## How to screen films with (100) faces that contain ruthenium for a target net spin moment per atom

In this example, the question is which of 10 films with (100) faces that contain ruthenium has a net spin moment per atom of 0.93 μB, within 0.03 μB. We calculate the net spin moment per atom for one candidate at a time, using PBEsol in VASP 6.6.1.

Before we start, let's look at the mean nearest-neighbour distance of each candidate, as found in earlier calculations.

| candidate | crystal structure | film | mean nearest-neighbour distance (Å) |
|---|---|---|---|
| AlCoRu(100) | I4mm | 4.3 Å | 2.438 |
| Ru3W3Se2O10(100) | – | 10 Å, Se at the surface | 1.989 |
| Ru3W3S2O10(100) | – | 10 Å, S at the surface | 1.971 |
| LaMnRuSi2(100) | I-4m2 | 4.1 Å | 2.493 |
| Co3RhRu2(100) | – | 9 Å, Rh at the surface | 2.440 |
| CoRuSiGe(100) | P2_1 | 9.2 Å | 2.321 |
| CoRuSi2(100) | P2_1 | 13.7 Å | 2.309 |
| SmRuSi(100) | P4/nmm | 4.2 Å | 2.497 |
| CeRuPO(100) | P4/nmm | 6.0 Å | 2.254 |
| Co2Ru(100) | – | 9 Å, Co at the surface | 2.408 |

Earlier results for films with (100) faces that contain ruthenium show that those with a larger mean nearest-neighbour distance mostly have a larger net spin moment per atom. We can use this to guide the choice.

The first candidate is CeRuPO(100), and its net spin moment per atom comes out as 0.11 μB. That falls short, so the next candidate is SmRuSi(100), with a larger mean nearest-neighbour distance of 2.497 Å. Its result is 1.92 μB. A straight line through the last two results puts the target at a mean nearest-neighbour distance of about 2.364 Å. Among the crystals left, CoRuSiGe(100) comes nearest (2.321 Å), and it gives 0.00 μB. From the last two results, a linear estimate points to a mean nearest-neighbour distance of roughly 2.406 Å. We try Co2Ru(100), whose mean nearest-neighbour distance of 2.408 Å is nearest, and obtain 0.94 μB. Here we have found the crystal we wanted, after four runs.